Finding the share of C replaced by Ge that gives SiC (zinc blende) a chosen lattice parameter a

At which share of C replaced by Ge does the lattice parameter a of SiC (zinc blende) reach 5.50 Å, within 0.06 Å? Calculations with PBEsol in the unnamed plane-wave code answer this. The choice is limited to 0, 25, 75 and 100 %, since runs are possible only there.

A first run at 25 % yields 4.65 Å. A second run is needed to find the direction, as the value is too low. At 0 % it gives 4.36 Å. Through the last two results, a straight line meets the target at about 98 %, so the next run is at 100 %. It gives 5.54 Å. The result is within the tolerance, and no further run is needed.